# Searching crystals of space group I-4 for a target band gap

Among 14 crystals of space group I-4, I looked for one with a band gap of 5.3 eV, within 0.2 eV. I calculated the band gap with r2SCAN+rVV10 in the unnamed code, one candidate at a time. Here are the candidates with their mean nearest-neighbour distance, as found in earlier calculations:

```
candidate   mean nearest-neighbour distance (Å)
AlCu2BS4                                 2.0677
Cd4HgTe5                                 2.8208
Zn2SiSnP4                                2.3171
Zr2SiGeO8                                1.7807
Zr2TiGeO8                                1.8636
Hf2SiGeO8                                1.7783
Mg2SiGeAs4                               2.4263
BeCdSn2P4                                2.3256
Sc2TaVO8                                 1.8660
Zr2GeSnO8                                1.9198
ZrHfSiGeO8                               1.7795
BaCaWPbO6                                2.1100
SiSnPb2P4                                2.4491
ZnSiPbSe4                                2.4078
```

I chose candidates using a trend from earlier results for crystals of space group I-4. Within this group, a larger mean nearest-neighbour distance is mostly accompanied by a smaller band gap.

I started with SiSnPb2P4, whose band gap came out as 0.3 eV. Too low. I picked Hf2SiGeO8 next, with a smaller mean nearest-neighbour distance of 1.7783 Å, and obtained 5.2 eV. The value is close enough to 5.3 eV, so this crystal is the one I wanted, found after two runs.